I looked for the biaxial strain in the (0001) plane that brings the band gap of Ca5As3H (P6_3/mcm) to 1.45 eV, within 0.01 eV, using GLLB-SC in GPAW 26.7.0 and trying one setting after another. For the structures, I took the ones previously relaxed with PBEsol. Runs are possible only at -2, -1, 0 and +2 %, so that is the set of settings to choose from.

My starting point was +2 %, and the result there was 1.39 eV. Since the starting run sat at the extreme end of the range and its result was already too low, the search could only move the other way. I tried 0 % next and got 1.43 eV. From a linear estimate based on the last two runs, the target should lie near -1.0 %, so I went to the nearest available setting, -1 %, and got 1.45 eV. Since this lies within the tolerance, the search was complete after three runs.